Searching over strain along [010] under uniaxial stress for a target mean nearest-neighbour distance in Si7Ge3 (Cm)

At which strain along [010] under uniaxial stress does the mean nearest-neighbour distance of Si7Ge3 (Cm) come to 2.3783 Å, within 0.0005 Å? I answered this with PBE calculations in GPAW 26.7.0. The available settings are -2.4, -1.6, -0.8 and 0 %. No runs are possible between or beyond these values.

I started at 0 %, which gave 2.3880 Å.

At this point the result was too high. It is known that stretching a crystal usually moves its atoms apart, and that told me which side to search on. The next setting was −1.6 %, with a result of 2.3833 Å.

The value moved the right way, not far enough. At −2.4 %, further on, I got 2.3784 Å.

Since this lies within the tolerance, no further runs were needed. The search took three runs in total.